Task: find the biaxial strain in the (001) plane at which the maximum atomic spin moment of BeFeNi2 (P4/mmm) reaches 2.657 μB, within 0.004 μB. Each run calculates the maximum atomic spin moment with PBE in VASP. Only the settings 0, +0.75, +1.5 and +2.25 % are available for runs.

Run 1 at 0 %: 2.599 μB.

Result of the first run, at the edge of the range: too low. The search therefore moves to the only side left and runs +0.75 %, obtaining 2.626 μB.

The last two runs give a linear estimate of about +1.61 %, so the next run is at +1.5 %, the nearest available setting. It gives 2.657 μB.

That is close enough to 2.657 μB, and no further runs are made.